Setting the strain along [0001] under uniaxial stress to obtain a target volume per atom for ZnS (R3m)

We want to know the strain along [0001] under uniaxial stress for which the volume per atom of ZnS (R3m) comes to 19.178 Å³ within 0.010 Å³. Calculations with PBEsol, carried out in VASP, will tell us. Only -1.5, -0.75, 0, +0.75 and +1.5 % are available as settings for the runs, and any answer must be chosen from among them.

Our first run is at 0 %, and it comes out at 19.246 Å³. Our current result is too high, and we know that stretching a crystal usually gives it more volume. This tells us which side of the range to search, and the next run, with -1.5 %, gives 19.106 Å³.

If we draw a straight line through the two most recent results, it meets the target near -0.73 %. We therefore run at -0.75 %, the closest setting we can use, and get 19.175 Å³. This lies within the tolerance of the target, so the search ends here.